Our candidates are 13 crystals that contain lutetium. The goal is a maximum zone-centre phonon frequency without LO shift of 228.43 cm⁻¹, within 50.00 cm⁻¹. Each calculation uses PET-OMAD-S in UPET and covers one crystal. The mean atomic mass is already known for every candidate. Here it is:

| candidate | structure | mean atomic mass (u) |
|---|---|---|
| LuAg2 | I4/mmm | 130 |
| LuBi2IO4 | P4/mmm | 98 |
| LuBi2ClO4 | P4/mmm | 87 |
| LuTlTe2 | R-3m | 159 |
| LuNi2B2C | I4/mmm | 54 |
| LuYGaN3 | P3m1 | 63 |
| LuNbO4 | P-4m2 | 55 |
| LuN | rock salt | 94 |
| LuBi2BrO4 | P4/mmm | 92 |
| LuInN2 | P4/mmm | 79 |
| LuZnAlC2 | P-4m2 | 58 |
| LuH2Cl | P6/mmm | 53 |
| LuS | rock salt | 104 |

Earlier results for crystals that contain lutetium show that those with a higher mean atomic mass mostly have a lower maximum zone-centre phonon frequency without LO shift. We use this to guide the choice.

The first candidate is LuYGaN3. Its maximum zone-centre phonon frequency without LO shift comes out as 572.67 cm⁻¹.

That is too high. So next we pick a crystal with a higher mean atomic mass: LuBi2BrO4, at 92 u. It gives 496.34 cm⁻¹.

We are above the target. So we look for a higher mean atomic mass. LuS, at 104 u, gives 240.56 cm⁻¹.

Target met: LuS comes out at 240.56 cm⁻¹. In total we made three runs.